# Search among crystals of four elements for a given bulk modulus

The question is which of 12 crystals of four elements has a bulk modulus of 58 GPa, within 5 GPa. The bulk modulus is calculated for one candidate at a time with SevenNet-0 in SevenNet. Values of volume per atom known from earlier calculations are listed below for each candidate:

| candidate | structure | volume per atom (Å³) |
|---|---|---|
| Mg3HgSeS3 | P3m1 | 24.853 |
| ScFeAu2O4 | C2/m | 13.611 |
| MgZn2SnO4 | C2/m | 12.152 |
| LiY3Zn2Pd2 | R-3m | 22.382 |
| Al6Co2NiRu3 | P-3m1 | 12.696 |
| ZnGa4CdO8 | F-43m | 11.393 |
| TiNbSi3Ge | C2 | 15.012 |
| AlGa2InSb4 | R3m | 31.706 |
| TiAl8CoCu2 | P422 | 15.068 |
| CaLuAl4Ge4 | P2/m | 21.137 |
| MgCd4Se2S3 | Cm | 21.526 |
| Al3GaIn2N6 | P1 | 12.352 |

Since earlier results for crystals of four elements show that a lower bulk modulus is mostly found together with a larger volume per atom, the candidates were chosen accordingly. For MgCd4Se2S3, taken as the first candidate, 64 GPa is obtained. As the result is above the target, LiY3Zn2Pd2 was chosen next for its larger volume per atom (22.382 Å³). This gives 58 GPa. With the target of 58 GPa matched within tolerance, the search ends at this crystal after two runs.